# Search over strain along [100] under uniaxial stress for a given minimum direct gap of ScAl2GaN4 (P4mm)

The aim is to find the strain along [100] under uniaxial stress at which the minimum direct gap of ScAl2GaN4 (P4mm) reaches 0.75 eV, within 0.01 eV. This is determined from PBE calculations in VASP. Only the following settings can be computed: -3, -2, -1 and 0 %.

At −1 %, the first calculation gives 0.73 eV.

A second run at 0 % is needed to establish the direction, since the first value is too low. It gives 0.78 eV.

Between −1 % and 0 % no further setting is available, and the target of 0.75 eV falls between their results. Neither is close enough. −1 % comes nearest with 0.73 eV. A linear estimate puts the target at roughly −0.6 %.